### Finding the right thickness of a film with (010) faces for a chosen band gap in Cd3HgTe4 (Cm)

At which thickness of a film with (010) faces does the band gap of Cd3HgTe4 (Cm) reach 2.28 eV, give or take 0.05 eV? Calculations with LDA in SIESTA 5.4.2 can answer that. The crystal structures were relaxed beforehand with PBEsol, a different method from the one used for these values. The choice is limited to the settings that can actually be calculated, namely 4.6, 6.9, 9.2 and 11.5 Å.

To begin with, a run at 9.2 Å gives 1.52 eV.

It is too low so far, but one run alone cannot tell us which way to move. A second run at 4.6 Å gives 2.29 eV.

This meets the target of 2.28 eV within the tolerance, so no further runs are needed. In all, the search took two runs.